The biaxial strain in the (001) plane is sought at which the band gap of MgF2 (rutile) comes to 7.142 eV, within 0.010 eV. The band gap is calculated with PBEsol in VASP 6.6.1. The admissible settings are -3.6, -2.4, -1.2 and 0 %, and no others.

At 0 %, the first run gives 6.915 eV. The starting setting was at one end of the range, and it fell short. Hence only settings on the opposite side are left, and -2.4 % is tried next, giving 7.076 eV.

By a straight line through the last two points, the target lies at about -3.4 %. Next run at -3.6 %, the nearest possible setting, gives 7.149 eV. That meets the target of 7.142 eV within the tolerance, so no further run is needed.